# PbS (rock salt): setting the band gap by changing the biaxial strain in the (001) plane

For PbS (rock salt), the biaxial strain in the (001) plane is changed until the band gap is 0.76 eV, within 0.01 eV. All runs are done with G0W0@PBE in VASP. All structures come from an earlier relaxation with PBE. Only the values -1, -0.5, 0, +0.5 and +1 % can be sampled in the calculations.

The starting point is 0 %. It gives 0.82 eV. The value is too high. A second run, at +0.5 %, is needed to see which way to go. It gives 0.85 eV. From a straight line through the last two points, the target lies at about -1.00 %. The run at -1 % gives 0.76 eV. This is within the tolerance of the target. The search ends here.